For Al (bcc), the volume per atom is sought at which the pressure equals −0.6 GPa to within 0.3 GPa. The calculations employ BLYP and were run in the unnamed code. The runs are restricted to 16.006, 16.116, 16.734, 18.19, 18.917, 19.645 and 20.372 Å³, and no other settings are available.

The initial run was made at 16.006 Å³ and produced 8.1 GPa. It is established that a smaller volume means a higher pressure. Given that the value so far is too high, the next setting to examine is 16.734 Å³, and its result is 4.7 GPa.

A linear estimate from the last two results places the target at about 17.87 Å³. The run was made at 18.19 Å³, the closest setting available, and yielded 0.0 GPa. As the last step did not go far enough, though in the right direction, the next setting was 18.917 Å³. It produced −1.7 GPa. The search ends without a setting that satisfies the tolerance. The target of −0.6 GPa falls between the results for the adjacent settings 18.19 Å³ and 18.917 Å³, and both remain outside the tolerance. Of these, 18.19 Å³ comes closest, giving 0.0 GPa. A straight line between the two results would reach the target at about 18.45 Å³.